**Search over strain along [010] under uniaxial stress for a target volume per atom of AlGaAsP (Pmm2)**

Which strain along [010] under uniaxial stress gives AlGaAsP (Pmm2) a volume per atom of 21.63 Å³, within 0.01 Å³? Runs with PBEsol in SIESTA settle it. Only -2.4, -1.6, -0.8 and 0 % are available as settings for the runs.

We start at 0 % and obtain 21.82 Å³. So far the result is too high, and stretching a crystal usually gives it more volume. The search therefore moves to -0.8 % and obtains 21.73 Å³.

A straight line through the last two runs reaches the target near -1.69 %. The nearest available setting is -1.6 %, which gives 21.64 Å³. That meets the target 21.63 Å³ within the tolerance. Search complete after three runs.

Table of the runs described above, in the order made:

\begin{tabular}{lr}
\hline
strain (\%) & volume per atom (Å³) \\
\hline
0 & 21.82 \\
-0.8 & 21.73 \\
-1.6 & 21.64 \\
\hline
\end{tabular}